Biaxial strain in the (001) plane and the volume per atom of MgGeSb2 (Pna2_1): locating a target value

Exercise: at which biaxial strain in the (001) plane does the volume per atom of MgGeSb2 (Pna2_1) reach 30.798 Å³, within 0.040 Å³? We answer this with calculations using PET-OMat-S+D3(BJ) in UPET 0.3.1. Calculations are available only at -1, -0.5, 0, +0.5 and +1 %.

At +1 %, the first calculation gives 31.605 Å³. The value so far is too high. We know that stretching a crystal usually gives it more volume. So the next setting is 0 %, on the side this points to. It gives 31.187 Å³. By a linear estimate, the target is reached at about -0.93 %. We take -1 %, the nearest setting. The run gives 30.783 Å³. This value is close enough to the target of 30.798 Å³. The search stops here.